This experiment searches 8 crystals with the half-Heusler structure that contain silicon for a maximum zone-centre phonon frequency without LO shift of 237 cm⁻¹, with a tolerance of 4 cm⁻¹. The maximum zone-centre phonon frequency without LO shift of each candidate is obtained separately with PBEsol in CP2K 2026.2. The mean nearest-neighbour distance of each candidate is known from earlier calculations and is listed below.

<table>
<tr><th>candidate</th><th>mean nearest-neighbour distance (Å)</th></tr>
<tr><td>NbCoSi</td><td>2.421</td></tr>
<tr><td>TaCoSi</td><td>2.415</td></tr>
<tr><td>VMoSi</td><td>2.503</td></tr>
<tr><td>VCoSi</td><td>2.324</td></tr>
<tr><td>HfRuSi</td><td>2.596</td></tr>
<tr><td>TaPtSi</td><td>2.580</td></tr>
<tr><td>IrMoSi</td><td>2.518</td></tr>
<tr><td>TaNiSi</td><td>2.429</td></tr>
</table>

Earlier results for crystals with the half-Heusler structure that contain silicon show that those with a larger mean nearest-neighbour distance mostly have a lower maximum zone-centre phonon frequency without LO shift. This guides the choice of candidates.

First to be calculated is VMoSi, with 290 cm⁻¹. Above target. Next: HfRuSi, larger mean nearest-neighbour distance (2.596 Å). Result: 239 cm⁻¹. This crystal is therefore the one sought, and no further candidates are examined.